We have 9 crystals that contain tellurium. We look for one with a minimum direct gap of 1.165 eV, within 0.030 eV. Each candidate is calculated separately with r2SCAN+D3(BJ), using GPAW.

The table lists the formation energy for each candidate. These values come from earlier calculations.

| candidate | formation energy (eV/atom) |
|---|---|
| BiTeCl (P6_3mc) | -0.7046 |
| Al2Ga6TeSe7 (P3m1) | -0.6770 |
| InTe (P-6m2) | -0.4522 |
| Mo2TeSe2S (P3m1) | -0.6935 |
| In5BiTe9 (Cm) | -0.3590 |
| Ga4TeSe3 (Cm) | -0.6065 |
| Ga2TeSe (Cm) | -0.5414 |
| GaIn3Te4 (Pm) | -0.4346 |
| Sb4Te4SeS (Cm) | -0.1618 |

To choose, we look at earlier results for crystals that contain tellurium. There, a smaller minimum direct gap mostly goes with a higher formation energy.

1. The search begins with InTe, which gives 0.769 eV.
2. The result lies below the target. So we turn to Ga4TeSe3, which has a lower formation energy of -0.6065 eV/atom. Its value is 1.164 eV.

The search ends here, since this crystal is the one we looked for.